# Finding the biaxial strain in the (001) plane that gives Zn2SeS (P-4m2) a target elastic constant C33

This page tracks a search for the biaxial strain in the (001) plane that brings the elastic constant C33 of Zn2SeS (P-4m2) to 111 GPa within 1 GPa, with each run done in Quantum ESPRESSO 7.5 at the PBEsol level. Only the settings -3, -2, -1 and 0 % are available for runs, so the search is limited to these.

The search begins at 0 %, where the value is 98 GPa.

Since the extreme setting we began with gave a value that was too low, the search could only proceed in one direction. Running -2 % next gave 111 GPa. This meets the tolerance, and the search is finished.